For Fe3Co8Pd (P2/m), the biaxial strain in the (010) plane is to be found at which the volume per atom equals 11.407 Å³ within 0.010 Å³. Runs are made with PET-OMat-S in UPET 0.3.1. No settings other than -2, -1, 0, +1 and +2 % are available for runs.

A first calculation is made at +1 %, with the result 11.547 Å³. A value that is too high has been obtained up to this point. Given that stretching a crystal usually gives it more volume, the next run is made at −1 %. The result is 11.408 Å³. The result agrees with the target, 11.407 Å³, to within the tolerance. The search is therefore stopped.